Goal: a mean nearest-neighbour distance of 2.730 Å for Ga2TeSe (Fmmm), within 0.001 Å, by choice of biaxial strain in the (001) plane. The runs are done with PBE in GPAW. The choice of settings is limited to -1, -0.5, 0, +0.5 and +1 %.

The first run, at 0 %, gives 2.724 Å. So far the result is too low. We know that stretching a crystal usually moves its atoms apart. This points to +0.5 % as the next setting, which gives 2.730 Å. The result lies within the tolerance, and the target of 2.730 Å is met after two runs.